**Selecting from crystals that contain nitrogen by mean nearest-neighbour distance**

Which of 13 crystals that contain nitrogen has a mean nearest-neighbour distance of 1.821 Å, within 0.030 Å? We calculate the mean nearest-neighbour distance candidate by candidate with r2SCAN+rVV10 in VASP. The following table gives the known mean atomic mass of each candidate:

| candidate | structure | mean atomic mass (u) |
|---|---|---|
| ScGaN2 | R3m | 35.67 |
| Sc2InBN4 | Cmmm | 33.95 |
| InB5P3N3 | Amm2 | 25.32 |
| InN | NiAs type | 64.41 |
| InN | P-6m2 | 64.41 |
| ScAl4GaN6 | P3m1 | 25.55 |
| B4SbN3 | Amm2 | 25.88 |
| InBN2 | P-6m2 | 38.41 |
| NaN3 | R-3m | 16.25 |
| TaNbN2 | Cm | 75.47 |
| Fe8CN | Fm-3m | 47.28 |
| ZrTi6N7 | R-3m | 34.03 |
| ScGa2BN4 | P3m1 | 31.41 |

Earlier results for crystals that contain nitrogen show that those with a higher mean atomic mass mostly have a larger mean nearest-neighbour distance. This guides the choice of the next candidate.

We start with InN (NiAs type). The calculation gives 2.349 Å. The result lies above the target. We move to a lower mean atomic mass and choose B4SbN3 (25.88 u), which yields 1.536 Å. A straight line through the two latest results points to a mean atomic mass near 39.39 u. Of the candidates left, InBN2 (38.41 u) fits best. It gives 1.898 Å. A straight line through the last two results puts the target at a mean atomic mass of about 35.74 u. Among the remaining candidates ScGaN2 comes nearest (35.67 u), and it gives 1.990 Å. Against the rule of thumb, ScGaN2 takes us further from the target, so the mean atomic mass alone does not decide. The search goes on. Since the result is too high, we go to a lower mean atomic mass: Sc2InBN4, at 33.95 u, gives 2.034 Å. With Sc2InBN4 we move away from the target despite its mean atomic mass. We keep searching. Since the result is too high, we go to a lower mean atomic mass: ScGa2BN4, at 31.41 u, gives 1.802 Å. The result lies within the tolerance. We take this crystal as the answer and end the search.